### Matching a required volume per atom within crystals of space group P1

Which of 11 crystals of space group P1 has a volume per atom of 30.77 Å³, within 0.60 Å³? Volume per atom is calculated for one candidate at a time with PBEsol in the unnamed plane-wave code.

Each candidate is listed with its known mean atomic mass.

<table>
<tr><th>candidate</th><th>mean atomic mass (u)</th></tr>
<tr><td>GeO2</td><td>34.9</td></tr>
<tr><td>In4Te3S3</td><td>93.8</td></tr>
<tr><td>La2AuPt3SiSn3</td><td>144.4</td></tr>
<tr><td>Sc2GeTe2Se2</td><td>82.2</td></tr>
<tr><td>Mg2Cd2HgTe2Se3</td><td>96.6</td></tr>
<tr><td>Al2InB3Sb5As</td><td>73.7</td></tr>
<tr><td>YAl6GaIn4N12</td><td>39.5</td></tr>
<tr><td>Cd2SiGeAs3P</td><td>72.7</td></tr>
<tr><td>In2Cu2TeSeS2</td><td>78.4</td></tr>
<tr><td>AlCd2AgTe4</td><td>108.8</td></tr>
<tr><td>Ni4BiAs3P4</td><td>66.0</td></tr>
</table>

For crystals of space group P1, earlier results indicate that the volume per atom is mostly larger where the mean atomic mass is higher. Candidates are selected accordingly.

AlCd2AgTe4 is calculated first. Result: 32.12 Å³.

The value is too high. In4Te3S3, whose mean atomic mass is lower at 93.8 u, is calculated next and gives 30.65 Å³.

Search complete: this crystal meets 30.77 Å³.